Goal: find the biaxial strain in the (0001) plane at which the in-plane stress of RuBiO3 (R3c) equals 2.49 GPa to within 0.50 GPa. Method: PBE calculations in VASP. Runs can be done at -1.6, -0.8, +0.8 and +1.6 %, and at no other setting.

Run 1 is at +1.6 % and gives 5.04 GPa. The next run uses +0.8 % and gives 2.53 GPa. This choice follows from two facts: the value so far is too high, and more stretching needs more tensile stress. This lies within the tolerance around the target, and the search is complete after two runs.